Of 10 crystals of four elements, we looked for one with a shear modulus of 123.0 GPa to within 4.0 GPa, calculating the shear modulus with PET-OMat-S in UPET 0.3.1 for one candidate at a time.

Values of mean nearest-neighbour distance for all candidates were already available from earlier calculations:

\begin{tabular}{lrr}
\hline
candidate & structure & mean nearest-neighbour distance (Å) \\
\hline
ZrHfNbN3 & P-3m1 & 2.25 \\
SnPb2SeS2 & I4/mmm & 2.98 \\
Ca4NbSbS8 & C2/m & 2.58 \\
Be2GeSnAs4 & I-4 & 2.34 \\
VCo6Si3Ge3 & P6mm & 2.38 \\
Pd3W3SiGe2 & P-6 & 2.49 \\
Al3Ga3Co2Pt2 & Pm & 2.48 \\
MnCdTeSe & P3m1 & 2.83 \\
Ga4SbAs2P & Pm & 2.47 \\
TiNbVSi6 & P2 & 2.53 \\
\hline
\end{tabular}

The choice was guided by earlier results for crystals of four elements: a larger mean nearest-neighbour distance mostly went with a lower shear modulus. The search began with TiNbVSi6, at 116.9 GPa. To bring the value up, we picked Pd3W3SiGe2, with a smaller mean nearest-neighbour distance of 2.49 Å, and obtained 71.9 GPa. For Pd3W3SiGe2, the value went the wrong way, which showed that the mean nearest-neighbour distance was not the only factor. We carried on. Since the result was too low, we chose ZrHfNbN3, with a smaller mean nearest-neighbour distance of 2.25 Å. It gave 122.2 GPa. It met the target of 123.0 GPa, so no further crystals were examined.